**Tuning the volume per atom of Ti3AlB (Pm-3m) by strain along [110] under uniaxial stress**

This section determines the strain along [110] under uniaxial stress at which the volume per atom of Ti3AlB (Pm-3m) reaches 15.359 Å³, within 0.020 Å³. The answer is obtained from PBE calculations in VASP. The available runs are restricted to the settings -3.6, -2.4, -1.2 and 0 %.

The initial run is made at 0 % and gives 15.563 Å³. The last value was too high. Because stretching a crystal usually gives it more volume, the search continued at −2.4 %, where the value is 15.355 Å³. The value is within the tolerance of the target, so the search stops here, after two runs in total. An interpolation between the runs gives about −2.35 % for exactly 15.359 Å³.